The transverse strain of WMo3Se2S6 (Pm) depends on the strain along [010] under uniaxial stress. The setting at which it reaches 0.082 %, within 0.020 %, is located here by calculations with PBE+D3(BJ) in GPAW 26.7.0. It should be understood that results can be obtained solely at -1, -0.5, +0.5 and +1 %.

The initial run is made at -1 %. It gives 0.175 %. The next run uses -0.5 % and gives 0.088 %. This setting was chosen because the value so far was too high, and a crystal that is stretched in one direction usually shrinks across it. It agrees with the target of 0.082 % within the tolerance, which concludes the search.